Calculations with PBE in SIESTA 5.4.2 were run on one candidate at a time to find which of 8 crystals of space group P-6m2 had a minimum direct gap of 1.261 eV, within 0.050 eV. These calculations started from structures that had already been relaxed with PBEsol.

The candidates and their known mean atomic mass were as follows.

| candidate | mean atomic mass (u) |
|---|---|
| YAlN2 | 35.98 |
| AlGaIn2S6 | 51.87 |
| AlGaIn2O6 | 42.23 |
| InAlN2 | 42.45 |
| Pb6SeS5 | 123.54 |
| Sc5GaN6 | 31.55 |
| Sc3AlN4 | 27.23 |
| Ca4Sb2Se | 68.97 |

The choice was guided by earlier results for crystals of space group P-6m2: in most of them, a higher mean atomic mass came with a smaller minimum direct gap.

The search began with Ca4Sb2Se, whose minimum direct gap came out as 1.488 eV.

Since the last result exceeded the target, Pb6SeS5 was tried next, as its mean atomic mass of 123.54 u was higher. It gave 1.283 eV.

This crystal was accepted as the one sought, which ended the search.